### Finding the biaxial strain in the (110) plane that gives SiO2 (rutile) the wanted minimum optical phonon frequency

Question: at which biaxial strain in the (110) plane does SiO2 (rutile) reach a minimum optical phonon frequency of 240.01 cm⁻¹, to within 1.00 cm⁻¹? The answer comes from PBEsol calculations run in VASP. Runs exist for 0, +1.5, +3 and +4.5 % and for no other settings.

Starting at 0 %, we get 216.67 cm⁻¹.

At the end of the range, the first run gave a value that is too low. That leaves settings on one side only. Next is +3 %, which gives 234.27 cm⁻¹.

Drawing a straight line through the last two results puts the target near +4.0 %. The nearest setting we can use is +4.5 %, with a result of 239.38 cm⁻¹.

This is close enough to the target of 240.01 cm⁻¹, and the search ends after three runs.